Elastic constant C33 screening across crystals of space group P3m1 that contain nitrogen

Question: which of 14 crystals of space group P3m1 that contain nitrogen has an elastic constant C33 of 582.03 GPa, within 20.00 GPa? The elastic constant C33 is calculated with PBEsol in the unnamed code, one candidate at a time. For each candidate, the formation energy from earlier calculations is as follows.

| candidate | formation energy (eV/atom) |
|---|---|
| Al3AsPN | −0.4833 |
| ZrTaNb2N4 | −1.4386 |
| Al5GaN6 | −1.3215 |
| Ga3AsPN | −0.1723 |
| ZrCuN2 | −0.6444 |
| HfCuN2 | −0.6804 |
| MgTiN2 | −1.2906 |
| Ga6PN5 | −0.4172 |
| HfNbW2N4 | −0.8045 |
| ZrHfNb2N4 | −1.5657 |
| ZrNb2CN2 | −1.1870 |
| In3AsPN | 0.0448 |
| Hf2CrCN2 | −1.1954 |
| MgSnN2 | −0.3176 |

Trend for crystals of space group P3m1 that contain nitrogen from earlier results: higher formation energy, mostly lower elastic constant C33. The search follows this trend.

First, Al5GaN6 is calculated, giving 362.68 GPa.

The value is below the target. The next candidate, ZrHfNb2N4, has a lower formation energy (−1.5657 eV/atom) and gives 573.19 GPa.

With a deviation from 582.03 GPa inside the tolerance, this crystal is the one sought.